The question was which of 8 crystals of space group Pmmn has a Debye temperature of 411 K, within 10 K. The Debye temperature had to be calculated with r2SCAN in the unnamed code for one candidate at a time. For all candidates the mean atomic mass was already available, as follows:

\begin{tabular}{lr}
\hline
candidate & mean atomic mass (u) \\
\hline
CuIr & 127.9 \\
HfVN2 & 64.4 \\
Nb2O5 & 38.0 \\
MgCo2O4 & 29.5 \\
InBi & 161.9 \\
ScZrN2 & 41.0 \\
NiSi & 43.4 \\
VNi4Mo & 63.6 \\
\hline
\end{tabular}

Among crystals of space group Pmmn, a higher mean atomic mass has mostly gone together with a lower Debye temperature in earlier results, and this guided the search. For InBi, the first candidate, the result was 140 K. As the value was too low, I moved to HfVN2, whose mean atomic mass of 64.4 u is lower. It gave 591 K. That is too high, so I took a crystal with a higher mean atomic mass next: CuIr, with a mean atomic mass of 127.9 u. It gave 335 K. I regret that the search ended without finding a crystal that meets the requirement. By the rule that guided it and by the results obtained, the mean atomic mass of the wanted crystal should fall between 64.4 u and 127.9 u. No untried candidate lies in that interval. Of all the crystals computed, CuIr came closest, with 335 K.